At which biaxial strain in the (0001) plane does the in-plane stress of LaGaO3 (R-3c) reach −6.06 GPa, within 0.60 GPa? Calculations with PBEsol in VASP answer this. Calculations are available only at the following settings: -1.5, -0.75, +0.75 and +1.5 %.

We start at +1.5 % and obtain 5.35 GPa. The value so far is too high. Since more stretching needs more tensile stress, the next run moves to −0.75 %, which gives −2.82 GPa. The last two runs, joined by a straight line, point to about −1.64 %. The run at −1.5 %, the nearest setting, gives −5.79 GPa. This lies within the tolerance of the target, so the search ends after three runs.